This search uses r2SCAN in VASP to find the pressure at which VCuCl2F (P2/m) reaches a change in volume per atom of -5.331 % within 0.300 %. The calculations can only be run at the following settings: 1.5, 3, 4.5 and 6 GPa.

The first run, at 6 GPa, gives -9.193 %.

With the starting setting at one extreme and its result too low, the remaining options all lay in one direction. Following that direction, 3 GPa was run next and gave -5.340 %.

This result meets the target within the tolerance, so we stopped the search at this point.